Search for the biaxial strain in the (001) plane that gives Si3Ge4Sn (P-43m) the wanted strain normal to the plane

At which biaxial strain in the (001) plane does the strain normal to the plane of Si3Ge4Sn (P-43m) reach 1.1 %, within 0.2 %? This was determined with PBEsol calculations in GPAW 26.7.0. At -2, -1, +1 and +2 %, and at no other setting, runs could be performed.

At -2 %, the initial value is 1.6 %. The value obtained so far is too high. Since a crystal that is stretched in a plane usually gets thinner across it, the next run uses +1 %, which gives -0.8 %. Joining the last two runs by a straight line gives an estimate of about -1.4 %, and the closest setting that can be used, -1 %, gives 0.8 %. No available setting meets the target. Between the neighbouring settings -2 % and -1 % the results bracket 1.1 %, but both lie outside the tolerance. Linear interpolation gives about -1.4 % for the target, and the closest result is that of -1 %, at 0.8 %.

Below, the complete set of runs described in this section is given in the sequence in which they were made.

| strain (%) | normal strain (%) |
|---|---|
| -2 | 1.6 |
| 1 | -0.8 |
| -1 | 0.8 |